**Search among crystals with the antifluorite structure by minimum optical phonon frequency**

Calculations with PET-OMAD-S in UPET 0.3.1 are made, candidate by candidate, to find which of 12 crystals with the antifluorite structure reaches a minimum optical phonon frequency of 242.6 cm⁻¹ within 7.0 cm⁻¹. Values of mean atomic mass, already known, are tabulated for the candidates below.

```
candidate,mean atomic mass (u)
Mg2Cd,54
K2Pt,91
Al2Pd,53
Rb2Se,83
K2O,31
Li2Te,47
Al2Pt,83
Ag2Sn,111
Be2B,10
In2Ag,113
In2Au,142
Rb2S,68
```

Earlier results for crystals with the antifluorite structure show that those with a higher mean atomic mass mostly have a lower minimum optical phonon frequency. For crystals with the antifluorite structure, this is used to guide the choice.

Calculation of the first candidate, Mg2Cd, yields 174.0 cm⁻¹. As the last value lies below the target, Li2Te, with a lower mean atomic mass of 47 u, follows. It yields 252.5 cm⁻¹. With the result too high, Al2Pd is calculated next, as its mean atomic mass of 53 u is higher. The value obtained is 244.7 cm⁻¹. This crystal is therefore the one sought, and the search ends after three runs.